For CdSe (zinc blende), the strain along [110] under uniaxial stress is sought at which the transverse strain comes to -0.152 % within 0.030 %. The runs use bond-order in LAMMPS 22 Jul 2025. Calculations are available only at the following settings: -1, -0.5, +0.5 and +1 %.

Starting at +1 %, the value comes out as -0.332 %.

The value so far is too low. Since a crystal that is stretched in one direction usually shrinks across it, the next run uses -0.5 %, which gives 0.174 %.

A straight line through the two latest runs gives about +0.47 %. Rounded to the nearest setting, +0.5 %, the run yields -0.165 %.

At +0.5 %, the result of -0.165 % meets the target. In all, three runs were made.